Goal of this workflow: a minimum direct gap of 0.90 eV (within 0.01 eV) for NaBiS2 (I4_1/amd), reached by adjusting the biaxial strain in the (001) plane. Each run is a PBEsol calculation in GPAW. The set of settings that can be run is fixed to -2, -1, 0, +1 and +2 %.

To begin, we calculate at +1 %. The result is 0.88 eV. We are below the target, but one run does not give us a slope. At -1 %, the next run gives 0.83 eV. Drawing a straight line through the last two points puts the target near +1.8 %. We run at +2 %, the closest setting we can use, and get 0.91 eV. This meets the target within the tolerance. The search took three runs in total.